# Screening crystals that contain cadmium by minimum direct gap

We are looking among 9 crystals that contain cadmium for one with a minimum direct gap of 2.4 eV, give or take 0.1 eV. Candidates are calculated one by one with LDA in SIESTA 5.4.2. The geometries were taken as relaxed with PBEsol, a different method from the one used for these results.

For reference, the known values of mean atomic mass are:

| candidate | mean atomic mass (u) |
|---|---|
| ZnCdSe2 (P3m1) | 83.9 |
| Cd3Te2Se (Imm2) | 111.9 |
| Cd2SnO4 (Pbam) | 58.2 |
| Al2CdS4 (spinel) | 42.1 |
| Al2CdTe4 (I-4) | 96.7 |
| Ga2CdS4 (I-4) | 54.3 |
| In2CdS4 (I-4) | 67.2 |
| CdS (P6_3mc) | 72.2 |
| Al2CdS4 (I-4) | 42.1 |

Among crystals that contain cadmium, those with a higher mean atomic mass mostly have a smaller minimum direct gap, judging by earlier results. That shapes which candidate we try.

Starting with ZnCdSe2, we get a minimum direct gap of 0.7 eV. Below target, so on to Al2CdS4 (spinel), where the mean atomic mass is lower (42.1 u). It gives 2.5 eV. That matches the target of 2.4 eV, and the search ends with this crystal.